# The biaxial strain in the (100) plane at which Mg5In2 (C2/m) attains a chosen density

For Mg5In2 (C2/m), we searched for the biaxial strain in the (100) plane that brings the density to 3.56 g/cm³, allowing a deviation of 0.01 g/cm³, using PBEsol as implemented in VASP 6.6.1. Runs are available at 0, +1, +2 and +3 % and at no other settings.

Our first calculation was done at 0 %. It yields 3.68 g/cm³. The value so far is too high. Since stretching a crystal usually lowers its density, the next run moved to +1 %, which gave 3.64 g/cm³. A straight line through the last two runs reaches the target at about +3.0 %. The nearest available setting is +3 %, which gives 3.56 g/cm³. This meets the target of 3.56 g/cm³ within the tolerance, which concludes the search.